Which of 10 films that contain phosphorus has an ionisation energy of 4.721 eV, within 0.030 eV? To find out, the ionisation energy is calculated with PBE in VASP 6.6.1 for one candidate at a time. Each candidate has a mean nearest-neighbour distance known from earlier calculations. These values appear in the following table.

| candidate | crystal structure | film | mean nearest-neighbour distance (Å) |
|---|---|---|---|
| Al2In3As2P3(11-20) | R3m | 6.2 Å | 2.481 |
| AlGaPN(11-20) | P3m1 | 8.9 Å | 1.999 |
| Al2Ga4Sb4AsP(010) | – | 9 Å, P at the surface | 2.554 |
| InBPN(11-20) | R3m | 6.8 Å | 1.761 |
| Ga5SbAs2P2(11-20) | R3m | 8.1 Å | 2.429 |
| Ga5Sb3P2(110) | – | 11 Å, P at the surface | 2.533 |
| B2PN(11-20) | R3m | 5.8 Å | 1.577 |
| Al2Ga3P5(11-20) | R3m | 5.8 Å | 2.357 |
| Ca4AsPI2(010) | C2/m | 10.9 Å | 2.929 |
| Al3AsP2(100) | Pmn2_1 | 9.9 Å | 2.374 |

Previous results for films that contain phosphorus indicate that a larger mean nearest-neighbour distance mostly comes with a lower ionisation energy. Candidates are chosen with this in mind.

Calculated first, AlGaPN(11-20) has an ionisation energy of 5.151 eV. This is too high, so a crystal with a larger mean nearest-neighbour distance comes next: Al2Ga3P5(11-20), with 2.357 Å. It gives 5.549 eV. With Al2Ga3P5(11-20), the result departs from the target rather than approaching it. This shows that the mean nearest-neighbour distance is not all that matters, and the search continues. With the last value too high, Ca4AsPI2(010) is taken next, as its mean nearest-neighbour distance (2.929 Å) is larger. The calculation yields 3.725 eV. Drawing a straight line through the last two points, one expects the target at a mean nearest-neighbour distance of roughly 2.617 Å. The nearest remaining crystal is Al2Ga4Sb4AsP(010), with 2.554 Å, which yields 4.684 eV. The linear estimate from the last two results is a mean nearest-neighbour distance of about 2.540 Å. Closest to this among those left is Ga5Sb3P2(110) at 2.533 Å, giving 4.736 eV. Since this falls within the tolerance, the search is complete and this crystal is the answer.